Search for a target formation energy among crystals that contain vanadium

Calculations with LDA in VASP, made for one candidate at a time, are used to identify which of 15 crystals that contain vanadium has a formation energy of -2.617 eV/atom, within 0.100 eV/atom.

The following table lists the mean nearest-neighbour distance of each candidate, known from earlier calculations.

| candidate | structure | mean nearest-neighbour distance (Å) |
|---|---|---|
| TiVSi4 | F222 | 2.4716 |
| VWO5 | Amm2 | 1.8540 |
| VCoSe4 | Cmmm | 2.3328 |
| ZrVSi2 | P4/mmm | 2.5314 |
| ScTi6V | P-6m2 | 2.8007 |
| VMnS4 | Cmmm | 2.2232 |
| VWC | I-4m2 | 1.9959 |
| VAlOs2 | Heusler | 2.5789 |
| TaVCdO6 | P-1 | 1.8324 |
| Ba3VGa3Si2O14 | P321 | 1.8386 |
| NbV2WO8 | Cmmm | 1.9233 |
| TaVSb2O10 | Cm | 1.8570 |
| VCoTe4 | Cmmm | 2.5156 |
| TaVSe5 | Pmma | 2.4032 |
| Ti2NbVCr2N6 | P3m1 | 2.0520 |

Earlier results for crystals that contain vanadium show that those with a larger mean nearest-neighbour distance mostly have a higher formation energy, and this guides the choice.

As a starting point, ScTi6V is calculated, giving a formation energy of 0.097 eV/atom. This is too high, so a crystal with a smaller mean nearest-neighbour distance comes next: VWC, whose mean nearest-neighbour distance is 1.9959 Å. It gives -0.214 eV/atom. Since the result exceeds the target, the next candidate is TaVCdO6, with a smaller mean nearest-neighbour distance of 1.8324 Å. Its result is -2.581 eV/atom. The result matches the target of -2.617 eV/atom within the tolerance, so this is the crystal that was looked for.